## CoCu3 (Pmmm): setting the density by changing the biaxial strain in the (001) plane

This search looks for the biaxial strain in the (001) plane at which the density of CoCu3 (Pmmm) comes to 8.49 g/cm³, within 0.02 g/cm³. Each run uses MEAM in LAMMPS. Only the values 0, +1, +2 and +3 % can be sampled in the calculations.

The search begins at 0 %, which gives 8.80 g/cm³. The value so far is too high. We know that stretching a crystal usually lowers its density. The next run therefore used +2 %. It gave 8.59 g/cm³. The last two runs, joined by a straight line, point to about +3.0 %. At +3 %, the nearest available setting, the result is 8.48 g/cm³. This value is close enough to the target. The search is complete after three runs.